## Finding a crystal with a chosen change in volume per atom among boron-doped crystals that contain nitrogen

The aim is to find which of 13 boron-doped crystals that contain nitrogen has a change in volume per atom of 0.97 %, to within 0.10 %. The change in volume per atom is calculated with MACE-MPA-0 in MACE 0.3.16, one candidate at a time.

Values of the distance to the site's neighbours for all candidates, obtained in earlier calculations, are collected in the table below.

<table>
<tr><th>candidate</th><th>crystal structure</th><th>defect</th><th>mean distance to neighbours (Å)</th></tr>
<tr><td>Ga2CuSiN4</td><td>P-6m2</td><td>B-doped, cell of 32 atoms</td><td>2.028</td></tr>
<tr><td>Hf5C2N3</td><td>C2/m</td><td>B-doped, cell of 30 atoms</td><td>2.313</td></tr>
<tr><td>BeSiN2</td><td>Pna2_1</td><td>B-doped, cell of 64 atoms</td><td>1.639</td></tr>
<tr><td>Hf2CN</td><td>C2/m</td><td>B-doped, cell of 32 atoms</td><td>2.317</td></tr>
<tr><td>Hf3TiN4</td><td>C2/m</td><td>B-doped, cell of 48 atoms</td><td>2.248</td></tr>
<tr><td>ZrHfCN</td><td>R3m</td><td>B-doped, cell of 28 atoms</td><td>2.335</td></tr>
<tr><td>Y4HfN5</td><td>I4/m</td><td>B-doped, cell of 30 atoms</td><td>2.449</td></tr>
<tr><td>Zr2Hf2C3N</td><td>R-3m</td><td>B-doped, cell of 32 atoms</td><td>2.360</td></tr>
<tr><td>ZrTiN2</td><td>R-3m</td><td>B-doped, cell of 32 atoms</td><td>2.248</td></tr>
<tr><td>Ti8CN3</td><td>P-4m2</td><td>B-doped, cell of 24 atoms</td><td>2.147</td></tr>
<tr><td>Si4GeSnN8</td><td>P1</td><td>B-doped, cell of 28 atoms</td><td>1.660</td></tr>
<tr><td>ZrHf3Nb4N8</td><td>P-6m2</td><td>B-doped, cell of 32 atoms</td><td>2.269</td></tr>
<tr><td>ZrHfTiN3</td><td>P3m1</td><td>B-doped, cell of 24 atoms</td><td>2.299</td></tr>
</table>

Previous work on boron-doped crystals that contain nitrogen shows that a larger distance to the site's neighbours usually goes with a larger change in volume per atom. Within boron-doped crystals that contain nitrogen, this serves as a guide when choosing which candidate to calculate. The first calculation, for B-doped ZrHf3Nb4N8, yields 1.08 %. The value is too high. A crystal with a smaller distance to the site's neighbours is taken next, B-doped ZrTiN2 (2.248 Å), and gives 0.93 %. The crystal sought has therefore been found, after two runs.